Here's the question: at which biaxial strain in the (110) plane does the mean nearest-neighbour distance of Zr2NbO6 (I4/mmm) reach 2.1936 Å, to within 0.0020 Å? We answer it with PBEsol calculations in Quantum ESPRESSO 7.5. Our options for the calculation are 0, +1.2, +2.4 and +3.6 %. Any answer has to be one of these.

The first run, at +3.6 %, gives 2.2086 Å. We are too high at this point. The physics helps here: stretching a crystal usually moves its atoms apart. So we move to +1.2 %, and that gives 2.1810 Å. Put a straight line through the last two results and it crosses the target around +2.3 %. The closest setting on offer is +2.4 %, which gives 2.1946 Å. Close enough to 2.1936 Å, and the search ends after three runs.